## Matching a required minimum direct gap among crystals that contain gallium

Which of 9 crystals that contain gallium has a minimum direct gap of 2.297 eV, within 0.070 eV? The minimum direct gap is calculated with PBEsol in Quantum ESPRESSO 7.5 for one candidate at a time.

The table below lists the volume per atom of each candidate, taken from calculations made earlier.

| candidate | structure | volume per atom (Å³) |
|---|---|---|
| AlGaIn2N4 | Cmmm | 11.1 |
| AlGa3In4N8 | P-4 | 13.1 |
| GaIn3N4 | R-3m | 11.7 |
| AlGa2SbP2 | I-4m2 | 22.7 |
| GaInCu2O4 | Imm2 | 12.2 |
| MgZnAl3GaO8 | R3m | 9.7 |
| GaAgSeS | I2_12_12_1 | 22.5 |
| AlGaSbP | R3m | 24.5 |
| Ga3InO6 | R3 | 10.4 |

For crystals that contain gallium, previous results indicate that the minimum direct gap is mostly smaller where the volume per atom is larger. The search uses this to select candidates.

The search starts with MgZnAl3GaO8, which gives 3.911 eV. The value exceeds the target, so the search moves to a larger volume per atom, taking GaAgSeS (22.5 Å³). Its result is 0.543 eV. The value falls short of the target, so the search moves to a smaller volume per atom, taking AlGa3In4N8 (13.1 Å³). Its result is 0.567 eV. Since the value is too low, Ga3InO6 is chosen next for its smaller volume per atom of 10.4 Å³. It yields 2.265 eV. The search ends with Ga3InO6, whose value of 2.265 eV lies within the tolerance, after four runs.